Calculations with SevenNet-0, performed in SevenNet 0.13.0, are used to locate the biaxial strain in the (001) plane at which MnFe2Pd5Pt2 (P4mm) has a volume per atom of 14.07 Å³, within 0.01 Å³. Within this study, a crystal can be computed at -2.4, -1.6, -0.8 and 0 % only.

A first calculation at -0.8 % yields 14.03 Å³. It is well established that stretching a crystal usually gives it more volume. As the current result was too low, the setting 0 % was the sensible next choice, and it returned 14.10 Å³. Between the neighbouring settings -0.8 % and 0 %, the results straddle 14.07 Å³, and neither is close enough to count as a success. Of the two, 0 % comes nearer, giving 14.10 Å³. A linear estimate places the target at roughly -0.34 %.